Reaching a target maximum atomic spin moment in CaMn2Sb2 (P-3m1) by varying the pressure

The question: at which pressure does the maximum atomic spin moment of CaMn2Sb2 (P-3m1) reach 3.67 μB, within 0.02 μB? Calculations with PBE in the unnamed code answer it. Runs are available only at 0, 2, 4 and 6 GPa.

The first run, at 0 GPa, gives 3.81 μB. The search starts at the edge of the range of settings. That first value is already too high. So every remaining candidate lies on one side. Next comes 2 GPa. The result is 3.72 μB. Fitting a straight line to the last two runs gives about 3.1 GPa. So the next run is at 4 GPa. It gives 3.63 μB. Consider the neighbours 2 GPa and 4 GPa. One result lies below 3.67 μB, the other above. Both lie outside the tolerance. The closer of the two is 4 GPa, at 3.63 μB. Drawing a straight line between them gives about 3.1 GPa for the target.